Which of 14 crystals of four elements has a maximum zone-centre phonon frequency without LO shift of 411.54 cm⁻¹, within 20.00 cm⁻¹? To find out, we calculate the maximum zone-centre phonon frequency without LO shift with PBE in the unnamed code for one candidate after another. For each candidate, the bulk modulus from earlier calculations is as follows.

| candidate | structure | bulk modulus (GPa) |
|---|---|---|
| HfTi2Pb3O9 | P4mm | 60 |
| LaTi2AuO6 | P4/mmm | 185 |
| K2NaAlAs2 | Ibam | 22 |
| Mg2ZnCdSe4 | Pm | 47 |
| MgAg2SiS4 | Pmn2_1 | 55 |
| Ti4CrFe2Ni | R3m | 177 |
| LaMgBiSb | P4/nmm | 47 |
| GaAgAsCl | I2_12_12_1 | 23 |
| Ti2AlCuO6 | R3 | 186 |
| Zr2TiNiSi4 | Pm | 141 |
| BaSrZr2O6 | Pmm2 | 141 |
| Li2TaSbO6 | R-3 | 147 |
| Y2ScInN4 | R-3m | 167 |
| Zn3Cd2Te2S3 | R3m | 49 |

Earlier results for crystals of four elements show that those with a higher bulk modulus mostly have a higher maximum zone-centre phonon frequency without LO shift. This guides the choice of the next candidate.

The first candidate is Y2ScInN4, whose maximum zone-centre phonon frequency without LO shift comes out at 567.49 cm⁻¹. The result lies above the target, so the search moves to a lower bulk modulus. Zr2TiNiSi4, at 141 GPa, gives 418.25 cm⁻¹. That matches the target of 411.54 cm⁻¹, so this crystal is the one sought.